The following question is considered: at which biaxial strain in the (0001) plane is a mean nearest-neighbour distance of 2.0307 Å obtained for Al2CS (R3m), within 0.0010 Å? It is answered by calculations with PBE in CP2K. The settings open to calculation are restricted to -3, -2, -1 and 0 %.

The starting point is 0 %, for which 2.0388 Å is found.

The value obtained so far is too high. Since stretching a crystal usually moves its atoms apart, the next run is made at -1 %, which gives 2.0307 Å.

With 2.0307 Å at -1 %, the target is met, and no further runs are needed.